### A wanted volume per atom among crystals of space group Cm

Which of 14 crystals of space group Cm has a volume per atom of 15.01 Å³, within 0.70 Å³? This is found by calculations with PBE in VASP 6.6.1, one candidate at a time. Known values of mean atomic mass are given for all candidates in the following table.

```
candidate,mean atomic mass (u)
Al3BiO3,48.3
NaAu,110.0
Al2InAs3,65.6
Sc3Al13N16,22.2
NaAl2O3,20.8
Ga2SnSe,84.3
GaP,50.3
ScInTeSe,91.6
ZnS,48.7
Ta2Si2Ge,98.1
KZnF3,32.3
Cd3Sn2Pb11,178.4
GaN,41.9
ZnBe3Se4,51.0
```

It has been found for crystals of space group Cm that, where the mean atomic mass is higher, the volume per atom is mostly larger as well. This guides the search.

First, Ta2Si2Ge is calculated. The result is 16.84 Å³. Too high a value is found. Next comes Ga2SnSe, whose mean atomic mass is lower, at 84.3 u. The result is 25.54 Å³. Against the rule of thumb, Ga2SnSe led away from the target. Clearly, the mean atomic mass does not decide everything. Further candidates are tried. Since the result lies above the target, I pick NaAl2O3, whose mean atomic mass is lower at 20.8 u. It gives 15.28 Å³. The target of 15.01 Å³ is met by this crystal. The search stops here.